A longitudinal speed of sound of 3.59 km/s, to within 0.10 km/s, is wanted from among 11 crystals that contain arsenic. The longitudinal speed of sound is worked out in VASP with HSE06, one crystal at a time. Known in advance for every candidate is its mean atomic mass, given here.

| candidate | structure | mean atomic mass (u) |
|---|---|---|
| CdSiAs2 | I-42d | 73 |
| MgGeAsP | I2_12_12_1 | 51 |
| Al4GaAs3N2 | I-4m2 | 43 |
| B2SbAs | P-4m2 | 55 |
| Cd2Si2Sb3As | C2 | 90 |
| CsZnAs | P-6m2 | 91 |
| NbRuAs | half-Heusler | 90 |
| GaInCdSiAs4 | I-4 | 78 |
| CaMg2AsP | P3m1 | 39 |
| MgGeSbAs | I2_12_12_1 | 73 |
| In2CdSiAs4 | I-42m | 84 |

Among crystals that contain arsenic, a higher mean atomic mass has mostly gone with a lower longitudinal speed of sound in earlier results. The search uses this as a guide, within crystals that contain arsenic.

Starting with NbRuAs, the result is 6.07 km/s.

That is too high, so next comes a crystal with a higher mean atomic mass: CsZnAs, at 91 u. It gives 3.61 km/s.

This is the crystal that was looked for, so the search ends here.